Search among crystals that contain niobium for a crystal with a set mean nearest-neighbour distance

Among 10 crystals that contain niobium, a crystal with a mean nearest-neighbour distance of 2.5475 Å, within 0.0300 Å, is sought. Candidates are calculated one after the other with PBE in VASP 6.6.1.

Known values of the mean atomic mass are available for every candidate, as listed here.

```
candidate  structure  mean atomic mass (u)
NbCr2C3        P-3m1                  38.8
Ta2NbAl6        C222                  68.5
TaNbSi2         Amm2                  82.5
YNb5VSn6        Cmm2                 101.3
HfNbSi4         F222                  64.0
TaNb2W2       I4/mmm                 146.9
Nb2WMo2         C2/m                 112.3
Lu2TaNbO8         P2                  62.6
NbBiTe2        P-3m1                 139.3
Ta3Nb5N8        Imm2                  70.0
```

In choosing candidates, use is made of earlier results for crystals that contain niobium, in which a larger mean nearest-neighbour distance was mostly found where the mean atomic mass was higher. A first calculation was made for YNb5VSn6, giving 2.9071 Å. Since the result was too high, HfNbSi4 was chosen next for its lower mean atomic mass of 64.0 u. A value of 2.5951 Å was obtained. A linear estimate from the last two results places the target near a mean atomic mass of 58.3 u. The closest remaining candidate is Lu2TaNbO8, at 62.6 u, for which 1.9748 Å was obtained. The search has been concluded without a match. On the basis of the results obtained so far and the rule used to guide the search, the wanted crystal is expected to have a mean atomic mass between 62.6 u and 64.0 u, but none of the untried candidates falls in that range. The closest result, 2.5951 Å, was obtained for HfNbSi4.